# Target maximum zone-centre phonon frequency without LO shift among crystals of space group P-3m1

We screen 8 crystals of space group P-3m1 for a maximum zone-centre phonon frequency without LO shift of 218 cm⁻¹, within 30 cm⁻¹, calculating one candidate after another with PET-MAD-S 1.6 in UPET. Each candidate's volume per atom, as obtained in earlier calculations, is given in the table.

```
candidate,volume per atom (Å³)
Nb3Mo3C2N4,10.710
NbAl2Ru3,14.137
BaGa2H2,17.508
Ba3HfSn2O9,14.258
InAu3Ge4,20.763
HfGe,20.444
V2In4O7,17.626
CaPb2Sb2,33.994
```

Earlier results for crystals of space group P-3m1 show that those with a larger volume per atom mostly have a lower maximum zone-centre phonon frequency without LO shift, which guides the choice.

Ba3HfSn2O9 comes first and gives 782 cm⁻¹.

The value is above the target. A candidate with a larger volume per atom, HfGe at 20.444 Å³, gives 236 cm⁻¹.

This is within tolerance of the target, 218 cm⁻¹, so this crystal is the one sought. The search took two runs.